One by one, 10 crystals of space group I4/mmm that contain fluorine are calculated with SevenNet-l3i5 in SevenNet, with the goal of finding a maximum zone-centre phonon frequency without LO shift of 190.4 cm⁻¹ within 10.0 cm⁻¹.

Earlier calculations provide the bulk modulus for all of the candidates, summarised in the table that follows.

```
candidate    bulk modulus (GPa)
Li4CuF5                      63
Eu3In2O5F2                  106
NaLi2F3                      54
Mg3In2O5F2                  122
Sr2Ti2P2OF2                  76
K2CaF4                       36
Cs2AuF4                      27
NaLi4F5                      55
Sc2Pb3O5F2                   74
Cs2RbF3                      20
```

Within crystals of space group I4/mmm that contain fluorine, earlier results link a higher bulk modulus to a higher maximum zone-centre phonon frequency without LO shift in most cases, which offers a guide for the search.

The search starts with Sr2Ti2P2OF2, whose maximum zone-centre phonon frequency without LO shift is found to be 431.5 cm⁻¹.

As the value is too high, the next candidate should have a lower bulk modulus. For Cs2RbF3, with 20 GPa, the calculation gives 190.4 cm⁻¹.

This crystal is therefore the one being looked for, and the search stops.